Which of 12 crystals of three elements has an effective electron mass of 0.12 mₑ, within 0.02 mₑ, was determined by calculating the effective electron mass of the candidates one by one with PBEsol in FLEUR MaX-R8.1. The structures used here were obtained from a preceding relaxation with PBE.

Below, the band gap known from earlier calculations is tabulated for each of the candidates.

| candidate | band gap (eV) |
|---|---|
| La2Se2S (P-6m2) | 1.220 |
| RuOsAs4 (P2/m) | 0.422 |
| YAlO3 (cubic perovskite) | 2.776 |
| KTaO3 (cubic perovskite) | 2.074 |
| MgIn2O4 (spinel) | 1.745 |
| Cu2GeO2 (C2/c) | 1.116 |
| YInO3 (R32) | 2.433 |
| SrMg2Bi2 (P-3m1) | 0.364 |
| GaInO3 (P6_3/mmc) | 1.216 |
| Pb2SeS (Pmm2) | 0.379 |
| MgTlH3 (cubic perovskite) | 0.718 |
| NaAgTe (P4/nmm) | 0.327 |

Candidates were selected with the help of earlier results for crystals of three elements, which show that a larger band gap mostly coincides with a larger effective electron mass.

1. The search was started with NaAgTe, giving 0.06 mₑ.
2. As the value was too low, RuOsAs4 was taken next because of its larger band gap of 0.422 eV. A value of 0.32 mₑ was obtained.
3. The value being above the target, the next candidate was SrMg2Bi2, which has a smaller band gap (0.364 eV). It gave 0.03 mₑ.
4. A crystal with a larger band gap was required, since the result was too low. For Pb2SeS, with 0.379 eV, the calculation yielded 0.12 mₑ.

This crystal matches the target of 0.12 mₑ within the tolerance and was accordingly taken as the result of the search.